**Screening crystals of space group P4/m that contain oxygen by band gap**

Using PBE in VASP, we search 12 crystals of space group P4/m that contain oxygen for one with a band gap of 1.3 eV, allowing a deviation of 0.1 eV. Candidates are calculated one at a time.

The table below collects the formation energy of the candidates, taken from earlier calculations.

```
candidate,formation energy (eV/atom)
Li2TaSbO6,-2.088
Li2VSbO6,-1.817
Sr2ZrHfO6,-3.349
Sr2HfSnO6,-2.811
Li2TaAsO6,-1.964
Li2BiSbO6,-1.270
Na2TaNbO6,-2.597
Sr4Zr3SnO12,-3.045
Li2TaNbO6,-2.574
Sr2ZrSnO6,-2.766
Li2TaPO6,-2.165
Li2TaVO6,-2.376
```

For crystals of space group P4/m that contain oxygen, a higher formation energy has mostly gone together with a smaller band gap in earlier results, and this helps us decide which candidate to try. The first candidate is Li2VSbO6, with a band gap of 0.5 eV. Since the result is below the target, we look for a lower formation energy. Li2TaPO6, at -2.165 eV/atom, gives 1.8 eV. The linear estimate from the last two results is a formation energy of about -2.031 eV/atom. The closest remaining candidate is Li2TaSbO6, with -2.088 eV/atom, and it yields 1.6 eV. Too high. The next choice is Li2TaAsO6, with a higher formation energy of -1.964 eV/atom, and it yields 0.6 eV. After four runs, the search ends without a match. From the results so far and the rule that guided the search, the crystal we are looking for should have a formation energy between -2.088 eV/atom and -1.964 eV/atom. However, none of the untried candidates falls in that range. The closest result was that of Li2TaSbO6, at 1.6 eV.